Among 11 films that contain silicon, I searched for one with a work function of 6.101 eV, within 0.080 eV. The calculations used LDA in SIESTA 5.4.2, one candidate per run.

From earlier calculations we have the mean nearest-neighbour distance for each candidate:

```
candidate        crystal structure                    film  mean nearest-neighbour distance (Å)
TiSi2(001)                    Fddd                  10.7 Å                                 2.50
NiIrSi2(100)                Pmn2_1                   5.2 Å                                 2.28
Si3C(11-20)                   P3m1                  11.8 Å                                 2.00
CdCoIrSi(110)                 P4mm                   4.0 Å                                 2.37
SiC(10-10)               NiAs type                   7.4 Å                                 1.98
Cu3Ag3Si2(100)                   –  7 Å, Ag at the surface                                 2.46
Zn2GaNi4Si(110)                  –  8 Å, Si at the surface                                 2.38
CaSiGe(11-20)                  R3m                  11.7 Å                                 2.59
NiPdSi2(100)                  P2_1                   9.0 Å                                 2.34
Cu3Au3Si2(100)                   –  7 Å, Au at the surface                                 2.47
BaSi(001)                     Cmcm                  10.2 Å                                 2.86
```

The choice was guided by earlier results for films that contain silicon. In those, a larger mean nearest-neighbour distance mostly came with a smaller work function.

1. I started with Zn2GaNi4Si(110), which gives 4.747 eV.
2. Too low, so I picked Si3C(11-20), whose mean nearest-neighbour distance is smaller at 2.00 Å. Its result is 4.660 eV.
3. With Si3C(11-20), the rule of thumb failed. Other factors besides mean nearest-neighbour distance matter here. Since the value is too low, SiC(10-10) is calculated next for its smaller mean nearest-neighbour distance of 1.98 Å. The result is 6.149 eV.

This is the one. The search among the crystals stops here.